### Finding the biaxial strain in the (001) plane that gives Al4As3P (Cm) a chosen band gap

We look for the biaxial strain in the (001) plane that brings the band gap of Al4As3P (Cm) to 1.423 eV within 0.020 eV, using PBEsol in VASP 6.6.1. The set of possible settings consists of -2.25, -1.5, -0.75 and 0 % and nothing in between.

A first run at 0 % returns 1.592 eV. We start at the end of the available settings, and the value comes out too high. The remaining settings all lie on one side, so we take -0.75 % next and find 1.540 eV.

A straight line through the last two runs reaches the target at about -2.44 %. The nearest available setting, -2.25 %, gives 1.391 eV. The runs at -2.25 % and -0.75 % bracket the target. We try -1.5 % in between and obtain 1.469 eV. The search ends without a match. Settings -2.25 % and -1.5 % lie next to each other and enclose the target 1.423 eV, yet both miss the tolerance. We report -2.25 % as the closest, at 1.391 eV, and estimate by linear interpolation that the target corresponds to about -1.94 %.

All runs from the steps above appear below, in the order of calculation.

```
strain (%)  band gap (eV)
0                   1.592
-0.75               1.540
-2.25               1.391
-1.5                1.469
```